To find which of 13 crystals with the Heusler structure comes within 0.30 Å³ of a volume per atom of 13.50 Å³, I ran PBEsol in GPAW for one candidate at a time. The table gives the known mean atomic mass of each candidate.

```
candidate,mean atomic mass (u)
Ni2PtSn,108
Sc2AgAu,99
ZnCo2Ge,64
Fe2ReSi,81
Cd2AgAu,132
MnBe2Co,33
AlNi2Ag,63
LiSc2Pt,73
VCo2Ge,60
Ni2AuSb,109
CoNi2Rh,70
AlFe2Si,42
Al2CuIr,77
```

The choice of candidates rests on earlier results for crystals with the Heusler structure: those with a higher mean atomic mass mostly have a larger volume per atom.

I started with AlNi2Ag. Its volume per atom comes out as 12.66 Å³.

Below the target. CoNi2Rh has a higher mean atomic mass, 70 u, and gives 11.56 Å³.

Against the rule of thumb, CoNi2Rh moved the value away from the target. The mean atomic mass evidently does not decide alone. I continued from there. Since the value is too low, the next choice is Fe2ReSi, whose mean atomic mass is higher at 81 u. The result is 11.75 Å³.

Since the value is too low, the next choice is Ni2PtSn, whose mean atomic mass is higher at 108 u. The result is 13.69 Å³.

This is the crystal I was looking for, so the search ends here.